One by one, 12 crystals with the half-Heusler structure can be calculated with r2SCAN+rVV10 in the unnamed plane-wave code. The question is which of them has a density of 8.90 g/cm³, within 0.10 g/cm³. The mean atomic masses of all candidates are known from the start:

\begin{tabular}{lr}
\hline
candidate & mean atomic mass (u) \\
\hline
LuAuSn & 163.55 \\
TiNiGe & 59.73 \\
NbFeSb & 90.17 \\
ZnNiSb & 81.94 \\
LuNiSb & 118.47 \\
YNiSb & 89.79 \\
NiSnSb & 99.72 \\
YPtSb & 135.25 \\
ZrNiGe & 74.18 \\
YNiBi & 118.86 \\
TiCoSb & 76.19 \\
TiCoAs & 60.57 \\
\hline
\end{tabular}

Within crystals with the half-Heusler structure, earlier results link a higher mean atomic mass to a higher density in most cases. That link steers the choice. We begin with NbFeSb. Its density comes out as 8.71 g/cm³. That is too low, so the next candidate should have a higher mean atomic mass: NiSnSb, at 99.72 u. It gives 8.02 g/cm³. Contrary to the rule of thumb, NiSnSb lands further from the target, a sign that mean atomic mass alone does not decide the outcome. We go on. Since the result is too low, the search turns to YNiBi, whose mean atomic mass is higher at 118.86 u. Its result is 8.95 g/cm³. This crystal meets the target, and the search stops here.